Selecting a crystal with a prescribed Young's modulus from crystals of space group R-3

The search covers 11 crystals of space group R-3 and seeks a Young's modulus of 260.71 GPa, within 5.00 GPa. The Young's modulus of each candidate is calculated separately with PBE in the unnamed code.

The volume per atom of the candidates, as obtained in earlier calculations, is summarised in the following table.

| candidate | volume per atom (Å³) |
|---|---|
| TiMnO3 | 11.0 |
| HfFeO3 | 11.9 |
| Li2TaSbO6 | 10.8 |
| Li2TaAsO6 | 9.9 |
| Li2TaPO6 | 9.1 |
| Li2TaVO6 | 10.1 |
| Al3InO6 | 9.8 |
| Li2NbSbO6 | 10.8 |
| MgCuO3 | 10.1 |
| Lu4Ti3O12 | 11.4 |
| MgMnO3 | 9.9 |

Within crystals of space group R-3, earlier results link a larger volume per atom to a smaller value of Young's modulus in most cases. The candidates are chosen accordingly. The calculation for Lu4Ti3O12, taken first, yields 225.73 GPa. Because the result is too low, TiMnO3 is calculated next. Its volume per atom of 11.0 Å³ is smaller, and it yields 157.59 GPa. With TiMnO3, the result moved away from the target. The volume per atom is therefore not all that counts, and further candidates are needed. To raise the value, the next candidate is Al3InO6, with a smaller volume per atom of 9.8 Å³. Its result is 260.83 GPa. The crystal therefore meets the requirement, and no further candidate is examined.